### Matching a wanted electron affinity across films with (001) faces

The task is to find, among 10 films with (001) faces, a crystal whose electron affinity is 5.635 eV within 0.100 eV. Each candidate is calculated in turn with r2SCAN, using GPAW.

Table: band gap for each candidate, taken from earlier calculations.

```
candidate,crystal structure,film,band gap (eV)
TiO2(001),P2_1/c,7.5 Å,3.31
NaMgF3(001),Pnma,8.0 Å,6.76
HfO2(001),Pbca,5.0 Å,3.76
GeO2(001),P4_12_12,12.6 Å,2.77
Al2Ge2O7(001),C2/c,9.1 Å,4.22
TaNO(001),P2_1/c,10.3 Å,2.21
GaAs(001),Pa-3,7.1 Å,1.60
CaZnF4(001),I4_1/a,5.5 Å,5.81
NaH(001),rock salt,12.0 Å,3.83
CaMoO4(001),I4_1/a,8.5 Å,3.70
```

For films with (001) faces, earlier results link band gap and electron affinity: where the band gap is larger, the electron affinity is mostly smaller. This trend guides the choice. First comes NaMgF3(001), whose electron affinity is 1.649 eV. The value falls short of the target. A crystal with a smaller band gap is next, GeO2(001) with 2.77 eV, and it gives 5.589 eV. Its value matches the target of 5.635 eV within the tolerance, so this is the crystal we were looking for.